Goal: find the thickness of a film with (10-10) faces that brings the density of states near the Fermi level of Hf (hcp) to 1.094 states/eV per atom within 0.010 states/eV per atom, using PBE calculations in VASP. For this check, calculations are possible at 8.3, 11.1, 13.9 and 16.6 Å only, and I cannot add intermediate settings.

A first calculation at 13.9 Å yields 1.186 states/eV per atom. This is above the target, but one run alone does not show the trend. The second run, at 11.1 Å, gives 1.290 states/eV per atom. That step went the wrong way, so I switched to 16.6 Å on the other side. It gives 1.089 states/eV per atom. 16.6 Å meets the target with 1.089 states/eV per atom, so the search ends after three runs.